# Finding the biaxial strain in the (0001) plane at which GeO2 (P3_221) reaches a target minimum optical phonon frequency

Goal: find the biaxial strain in the (0001) plane that gives GeO2 (P3_221) a minimum optical phonon frequency of 111.7 cm⁻¹, to within 0.8 cm⁻¹. Method: PBEsol in VASP 6.6.1. Only 0, +1, +2 and +3 % can be used as settings.

The search begins at +2 %, where the value is 107.3 cm⁻¹. The value is too low. We do not yet know the direction, so we try +3 %. This gives 102.7 cm⁻¹. A straight line through the last two runs reaches the target at about +1.0 %. The nearest available setting is +1 %. It gives 112.1 cm⁻¹. Close enough. The search stops after three runs.